The goal is a band gap of 0.462 eV, within 0.100 eV. The candidates are 12 crystals of 5 elements. We compute them one by one using PBE in VASP 6.6.1.

The table below lists the formation energy for each candidate. These values come from earlier calculations.

<table>
<tr><th>candidate</th><th>structure</th><th>formation energy (eV/atom)</th></tr>
<tr><td>Ga3InAsPN2</td><td>Cm</td><td>−0.14</td></tr>
<tr><td>Mn6ZnHgCN</td><td>P4/mmm</td><td>−0.08</td></tr>
<tr><td>SrCaHfRuO6</td><td>F-43m</td><td>−2.55</td></tr>
<tr><td>Li2CuTeS3I</td><td>Cm</td><td>−0.58</td></tr>
<tr><td>MgZn5Al3GaO12</td><td>Cm</td><td>−2.06</td></tr>
<tr><td>YAlGa3In3N8</td><td>Pm</td><td>−0.41</td></tr>
<tr><td>RbMg2BO3F2</td><td>R32</td><td>−2.81</td></tr>
<tr><td>YScAl2In4N8</td><td>Fmm2</td><td>−0.46</td></tr>
<tr><td>ZrHfTiPb3O9</td><td>Cm</td><td>−2.46</td></tr>
<tr><td>Cu2AgAuPd2Sn2</td><td>Pm</td><td>−0.18</td></tr>
<tr><td>Y4Mg2Ni2CuAg</td><td>Amm2</td><td>−0.35</td></tr>
<tr><td>Al2Ga4AsP2N3</td><td>C2</td><td>−0.42</td></tr>
</table>

Earlier results give us a hint for crystals of 5 elements. Those with a higher formation energy mostly have a smaller band gap. We let this guide the choice. We calculate MgZn5Al3GaO12 first and get 1.728 eV. The result is too high, so the next formation energy should be higher. Li2CuTeS3I has −0.58 eV/atom. It gives 1.181 eV. That is too high. So we want a crystal whose formation energy is higher. We take Mn6ZnHgCN, with a formation energy of −0.08 eV/atom. It gives 0.000 eV. Draw a straight line through the last two results. It puts the target at a formation energy of about −0.28 eV/atom. Of the crystals left, Y4Mg2Ni2CuAg comes nearest, at −0.35 eV/atom. It gives 0.000 eV. We fell short. So we pick YScAl2In4N8, which has a lower formation energy of −0.46 eV/atom. The result is 0.453 eV. That result falls inside the tolerance. The search ends here with this crystal, after five runs.